We sought which of 10 crystals of space group P3m1 that contain phosphorus has a longitudinal speed of sound of 6.61 km/s, within 0.10 km/s, calculating the longitudinal speed of sound one candidate at a time with MACE-MPA-0+D3(BJ) in MACE.

The following table collects the volumes per atom of the candidates, which are known from earlier calculations.

```
candidate	volume per atom (Å³)
Al2PN	14.8
Zn2PI	25.3
Al4SbAs2P	23.4
Ga4SbAs2P	23.7
In4SbAs2P	29.4
AlGaPN	15.3
AlIn2AsP2	24.6
GaBP2	15.2
GaInP2	23.1
BiPTe2	28.2
```

The choice among the candidates is guided by earlier results for crystals of space group P3m1 that contain phosphorus, in which a larger volume per atom mostly came with a lower longitudinal speed of sound. The search starts with Al2PN, which yields a longitudinal speed of sound of 8.14 km/s. As the result is too high, Al4SbAs2P was taken next because of its larger volume per atom, 23.4 Å³, and it gives 5.93 km/s. Since the result falls short of the target, we moved to a smaller volume per atom and calculated GaInP2 (23.1 Å³), obtaining 5.16 km/s. Contrary to the rule of thumb, the result for GaInP2 moved away from the target, which shows that the volume per atom alone does not determine the outcome. With the result below the target, we turned to AlGaPN, whose volume per atom of 15.3 Å³ is smaller, and found 6.20 km/s. Being too low, this led us to a candidate with a smaller volume per atom, namely GaBP2 (15.2 Å³), for which the calculation gives 6.63 km/s. The target of 6.61 km/s is met by GaBP2, with 6.63 km/s, after five runs.